This page records a search for the share of In replaced by Al at which the Debye temperature of InN (zinc blende) comes to 923.5 K, with a tolerance of 20.0 K. All runs use PBEsol in VASP. Any answer must be taken from the settings that can actually be run, which are 25, 50, 75 and 100 %.

A first calculation at 25 % yields 441.9 K. The first run used the setting at one end of the range, and its value came out too low. That leaves only the settings on one side, so 50 % is tried next. It gives 537.0 K.

That was a move in the right direction, though not far enough, so we go on to 75 %, which gives 677.0 K. Right direction, not far enough: the next run goes on to 100 % and gives 917.5 K. This meets the target of 923.5 K within the tolerance, so no further runs are needed.